We look for a crystal among 11 antimony-doped crystals with a gap between filled and empty levels of 0.65 eV. A result within 0.03 eV counts. Each candidate is calculated on its own with r2SCAN in VASP 6.6.1. Earlier calculations give the distance to the site's neighbours for each candidate. They are listed in the table below.

| candidate | crystal structure | defect | mean distance to neighbours (Å) |
|---|---|---|---|
| TiPN3 | Amm2 | Sb-doped, cell of 30 atoms | 2.027 |
| ZnGa2S4 | I-4 | Sb-doped, cell of 35 atoms | 2.692 |
| In6As5P | Pm | Sb-doped, cell of 24 atoms | 2.768 |
| Zn2TeSe | R3m | Sb-doped, cell of 28 atoms | 2.930 |
| CaZn2As2 | P-3m1 | Sb-doped, cell of 30 atoms | 2.850 |
| Sr2SiCN4 | C2/m | Sb-doped, cell of 32 atoms | 1.899 |
| Mg2SeS | P-4m2 | Sb-doped, cell of 32 atoms | 2.753 |
| In2AsP | Pmn2_1 | Sb-doped, cell of 32 atoms | 2.774 |
| HgCdTe2 | P-4m2 | Sb-doped, cell of 32 atoms | 2.740 |
| LiHS | Pmc2_1 | Sb-doped, cell of 24 atoms | 1.710 |
| SiC | Cm | Sb-doped, cell of 32 atoms | 2.180 |

For antimony-doped crystals, earlier results show that the distance to the site's neighbours and the gap between filled and empty levels mostly move in opposite ways. So a larger distance to the site's neighbours points to a smaller gap between filled and empty levels. I chose candidates with this in mind.

The search begins with Sb-doped CaZn2As2. Its gap between filled and empty levels is 0.00 eV. The value is too low, so the next crystal needs a smaller distance to the site's neighbours. We try Sb-doped Sr2SiCN4 (1.899 Å) and get 0.64 eV. This is within the tolerance of the target. So this is the crystal we were looking for.